The mean nearest-neighbour distance of crystals that contain indium and the search for a target value

In this section I try to find which of 13 crystals that contain indium has a mean nearest-neighbour distance of 2.34 Å to within 0.03 Å, calculating the mean nearest-neighbour distance of one candidate after another with PBEsol in the unnamed code.

The mean atomic mass of every candidate is already known and is listed in the table below.

| candidate | mean atomic mass (u) |
|---|---|
| Ga3In2P5 (R3m) | 59.4 |
| Sc4InBN6 (P3m1) | 32.5 |
| InAg (P3m1) | 111.3 |
| HfIn3N4 (Pm-3m) | 72.4 |
| In3Rh2 (P-3m1) | 110.1 |
| In2Cu (CdI2 type) | 97.7 |
| ScInSi2O7 (C2) | 29.8 |
| AlIn3As3P (Pm) | 78.4 |
| CsInMoS4 (F-43m) | 67.4 |
| GaIn2As2P (I-4m2) | 80.0 |
| YScIn2N4 (R-3m) | 52.4 |
| Sc2InCu3O6 (C2/m) | 40.9 |
| GaInS3 (R3c) | 56.1 |

Among crystals that contain indium, previous results suggest that when the mean atomic mass is higher, the mean nearest-neighbour distance is mostly larger too, so this relation was used to select candidates.

The search begins with ScInSi2O7, for which the calculation gives 1.72 Å. Since the result is too low, I chose a crystal with a higher mean atomic mass next, namely AlIn3As3P (78.4 u), and it gives 2.51 Å. From a linear estimate based on the last two results, the target lies at a mean atomic mass of about 67.9 u. I therefore chose CsInMoS4, the nearest remaining candidate with 67.4 u, which gives 2.64 Å. Against the rule of thumb, CsInMoS4 moved the result further from the target, which shows that the mean atomic mass alone does not decide the outcome, and the search goes on. Because the last result is too high, Sc2InCu3O6 was taken next, as its mean atomic mass of 40.9 u is lower, and the calculation gives 1.89 Å. Drawing a straight line through the last two results, the target would be reached at a mean atomic mass of about 56.8 u, so the nearest remaining candidate, GaInS3 (56.1 u), was calculated next and gives 2.42 Å. According to a straight line through the last two results, a mean atomic mass of about 53.8 u should meet the target. The closest of the remaining crystals is YScIn2N4, with 52.4 u, which gives 2.32 Å. This is close enough to the target of 2.34 Å, so this crystal is the one that was sought, found after six runs.